### Which of the crystals of four elements has the mean nearest-neighbour distance we want

Here's the question. We have 10 crystals of four elements. Which one has a mean nearest-neighbour distance of 2.66 Å, within 0.03 Å? We calculate the mean nearest-neighbour distance with PET-MAD-S 1.6 in UPET 0.3.1, one candidate at a time.

For each candidate we already know the mean atomic mass. Here it is:

```
candidate	structure	mean atomic mass (u)
GaIn2B3Sb6	P3m1	89
Al4SbAs2P	Cm	51
Cd3PbTe2Se2	R3m	120
YAlGa2N4	I-4m2	39
TiAlCuW	F-43m	81
InAuSeS	R3m	106
ZrTa2Nb3N6	Cm	68
AlInCdO4	R3m	45
V3Cu2TeS6	P-62m	50
HfNbVN3	I4mm	61
```

For crystals of four elements, a higher mean atomic mass mostly goes with a larger mean nearest-neighbour distance. That is what earlier results show. So it guides our choice. For V3Cu2TeS6, the mean nearest-neighbour distance is 2.33 Å. That's our starting point. Too low. So next we want a higher mean atomic mass. That's TiAlCuW, at 81 u. It gives 2.67 Å. This crystal fits. The search ends here.